For AsTe3H (R-3), the question is what pressure gives a lattice parameter c of 14.981 Å, within 0.020 Å. Runs at different settings were calculated in GPAW with PBE+D3(BJ). No settings other than 0, 0.5, 1 and 2 GPa can be used in the calculations.

A first run is made at 0.5 GPa, and it gives 15.213 Å. Because pressure usually shortens the lattice parameters, and the value at this point is too high, it makes sense to move to 1 GPa. This run gave 15.134 Å. A straight line through the last two runs reaches the target at about 1.97 GPa. The nearest setting available is 2 GPa, which gives 14.980 Å. This meets the target of 14.981 Å within the tolerance, and the search ends.